The goal is a crystal with a defect formation energy of 1.861 eV. A deviation of up to 0.050 eV is accepted. There are 11 selenium vacancies in crystals that contain sulfur to choose from. We calculate them one by one with PET-OMAD-S in UPET.

The outward shift of the neighbours of each candidate is known from earlier calculations. The values are listed below.

<table>
<tr><th>candidate</th><th>crystal structure</th><th>defect</th><th>mean outward shift of neighbours (Å)</th></tr>
<tr><td>Sn4Se3S5</td><td>R3m</td><td>Se vacancy, cell of 23 atoms</td><td>0.1</td></tr>
<tr><td>PdSeS</td><td>P2_1/c</td><td>Se vacancy, cell of 23 atoms</td><td>-0.2</td></tr>
<tr><td>ZnCd5Se3S3</td><td>P3m1</td><td>Se vacancy (site 2 of 3), cell of 47 atoms</td><td>-0.5</td></tr>
<tr><td>Cd2SeS</td><td>P3m1</td><td>Se vacancy, cell of 35 atoms</td><td>-0.3</td></tr>
<tr><td>Pb2SeS</td><td>R-3m</td><td>Se vacancy, cell of 27 atoms</td><td>-0.1</td></tr>
<tr><td>ScBiTeSeS</td><td>–</td><td>Se vacancy (next to 2 Bi and 1 Sc), sheet, cell of 19 atoms</td><td>0.0</td></tr>
<tr><td>CdPbSeS</td><td>R3m</td><td>Se vacancy, cell of 27 atoms</td><td>-0.1</td></tr>
<tr><td>Pb4TeSeS2</td><td>C2/m</td><td>Se vacancy, cell of 31 atoms</td><td>0.0</td></tr>
<tr><td>Zn2SeS</td><td>R3m</td><td>Se vacancy, cell of 27 atoms</td><td>-0.3</td></tr>
<tr><td>Cd3SeS2</td><td>P3m1</td><td>Se vacancy (site 1 of 2), cell of 35 atoms</td><td>-0.4</td></tr>
<tr><td>Zn6Se5S</td><td>P3m1</td><td>Se vacancy (site 5 of 5), cell of 35 atoms</td><td>-0.3</td></tr>
</table>

In earlier results for selenium vacancies in crystals that contain sulfur, the outward shift of the neighbours and the defect formation energy mostly move in opposite directions. A larger outward shift of the neighbours thus points to a lower defect formation energy. This guides the choice.

For the Se vacancy in Pb2SeS, the first candidate, the defect formation energy is 2.242 eV. This is too high. So a crystal with a larger outward shift of the neighbours is next: the Se vacancy in ScBiTeSeS, with an outward shift of the neighbours of 0.0 Å. It gives 1.849 eV. This is the crystal that was looked for. The search took two runs.